The question addressed here is at which biaxial strain in the (0001) plane the density of SnSeS (P3m1) comes to 5.330 g/cm³ within 0.010 g/cm³. Calculations with r2SCAN+D3(BJ) in VASP 6.6.1 provide the answer. Calculations are available only at the settings -2.4, -1.2, 0, +1.2 and +2.4 %.

The opening run is made at 0 % and gives 5.169 g/cm³. The value obtained so far is too low. Since stretching a crystal usually lowers its density, the next run uses -1.2 %, which gives 5.247 g/cm³. By a linear estimate through the last two points, the target lies at about -2.5 %. The next run therefore uses -2.4 % and gives 5.330 g/cm³. With the result inside the tolerance, the search is complete after three runs.

The table below collects the runs described above in chronological order.

\begin{tabular}{lr}
\hline
strain (\%) & density (g/cm³) \\
\hline
0 & 5.169 \\
-1.2 & 5.247 \\
-2.4 & 5.330 \\
\hline
\end{tabular}